Among 10 crystals that contain antimony, which has a band gap of 0.340 eV, within 0.060 eV? To find out, we calculated the band gap of one candidate at a time with LDA in GPAW. The crystal structures used here had been relaxed beforehand with PBE.

We list below the mean atomic mass of all candidates, which is known beforehand.

```
candidate	structure	mean atomic mass (u)
Al3SbAs2	P3m1	58.76
Ba2NbSbO6	Amm2	58.53
TaNbSb2	Imm2	129.34
AlSb3As2P2	Pmm2	75.51
Y4NbBi2SbO14	C2/m	55.10
GaInSbP	Pm	84.32
Li2TaSbO6	P4/m	41.26
Ti6BiSb	P-6m2	77.24
Ga2SbAs	Ima2	84.03
Al3SbAsP	P3m1	51.43
```

Among crystals that contain antimony, a higher mean atomic mass mostly goes with a smaller band gap, according to earlier results. This guides which candidate to try next. The first candidate is GaInSbP, whose band gap comes out as 0.000 eV. This is too low, so the next candidate should have a lower mean atomic mass. We chose AlSb3As2P2, with a mean atomic mass of 75.51 u, which gives 0.000 eV. The value lies below the target. A crystal with a lower mean atomic mass is therefore next: Al3SbAs2, whose mean atomic mass is 58.76 u. It gives 0.380 eV. This crystal is the one we were looking for, and the search ends here.